At which biaxial strain in the (001) plane does Cu3Ag2AuSn2 (Pm) have a strain normal to the plane of 0.649 %? A deviation of up to 0.100 % is accepted. The search uses LDA calculations run in VASP 6.6.1. Runs are possible only at the following settings: -1, -0.5, +0.5 and +1 %.

The search starts at +1 %. The result is -1.206 %. The last result was too low. It follows from physics that a crystal that is stretched in a plane usually gets thinner across it. The search accordingly proceeds to +0.5 %. The run gives -0.634 %. By a straight line through the last two points, the target lies near -0.62 %. -0.5 % is the nearest setting available. It yields 0.705 %. The target of 0.649 % is met within the tolerance. The search stops here.